This search looks for the biaxial strain in the (001) plane that brings the volume per atom of GeSnO4 (Cmmm) to 11.24 Å³ within 0.02 Å³. All runs use MACE-MPA-0 in MACE 0.3.16. At present, the calculations can be carried out at -0.75, 0, +0.75 and +1.5 % only.

The search begins at +1.5 %, which gives 11.35 Å³. Our value at this stage is too high, and stretching a crystal usually gives it more volume. The next setting is therefore 0 %, with a result of 11.13 Å³. Following a linear estimate from the last two results, the target lies near +0.75 %, so the next run is at +0.75 %. It gives 11.24 Å³. Here the result falls within the tolerance around the target 11.24 Å³, and the search ends.